The aim is to find the share of Pd replaced by Pt at which the maximum instantaneous d-shell moment of CrPd4 (I4/m) reaches 3.704 μB, within 0.030 μB. Calculations with PBEsol+DMFT in w2dynamics 1.1.5 on the bands of Quantum ESPRESSO 7.5 are used to answer this. The geometries come from an earlier relaxation with r2SCAN. The DMFT results are for the paramagnetic state at 600 K. Runs can be carried out at 0, 25, 62.5, 75 and 100 %, and at no other settings.

A first calculation is made at 25 % and gives 4.132 μB.
With the result above the target and no direction yet known, a second run at 0 % is needed. It gives 4.307 μB.
The last two runs, joined by a straight line, point to roughly 86 %. Since 75 % is the nearest setting available, it is calculated next and gives 3.831 μB.
According to a linear estimate from the last two runs, the target lies at about 95 %. A run at the nearest available setting, 100 %, gives 3.701 μB.
This lies within the tolerance, and the search ends.